### Finding the biaxial strain in the (0001) plane that gives Al6Sb3As2P (P3m1) the wanted minimum direct gap

The goal is a minimum direct gap of 0.398 eV for Al6Sb3As2P (P3m1), with a tolerance of 0.005 eV, and the setting we vary is the biaxial strain in the (0001) plane. Each run is a PBEsol calculation in the unnamed code. Runs exist for 0, +0.75, +1.5 and +2.25 %. Those are the only settings we can pick from.

Our first setting is 0 %, and it gives 0.459 eV. So the opening run was at the edge of the range, and it gave too high a value. There is no room to go further out, which means every remaining candidate is on one side. We take +1.5 % next and get 0.396 eV. With 0.396 eV at +1.5 %, the target is met, after two runs altogether. For exactly 0.398 eV, interpolation between the runs gives a setting of about +1.452 %.